# Finding the biaxial strain in the (001) plane that gives In3As2P (I-4m2) a chosen maximum zone-centre phonon frequency without LO shift

I tried to determine the biaxial strain in the (001) plane at which In3As2P (I-4m2) reaches a maximum zone-centre phonon frequency without LO shift of 304 cm⁻¹, allowing a deviation of 1 cm⁻¹. All runs were done with PBEsol in VASP. Runs were possible only at -1.5, 0, +1.5 and +3 %, so I had to choose from these values.

I began with a run at 0 %, which gave 296 cm⁻¹. The first result was too low. To see which direction would bring it up, I also calculated at +1.5 % and got 290 cm⁻¹. From a linear estimate based on the last two runs, the target should be at about −2.0 %. I ran the closest available setting, −1.5 %, and got 304 cm⁻¹. The result is within the tolerance, which ended the search after three runs.